We determine the strain along [010] under uniaxial stress at which FePd2Pt (Pmmm) attains a transverse strain of −0.199 % to within 0.050 %, using SevenNet-l3i5 in SevenNet. Calculations are available only at -1.6, -0.8, +0.8 and +1.6 %.

The search begins at −0.8 %, with a result of 0.238 %. The value obtained so far is too high. It is known that a crystal that is stretched in one direction usually shrinks across it, so the search moves to +1.6 % and obtains −0.450 %. Drawing a straight line through the last two results points to about +0.72 %. The run at +0.8 %, closest to this, gives −0.231 %. This lies within the tolerance, and the search ends after three runs.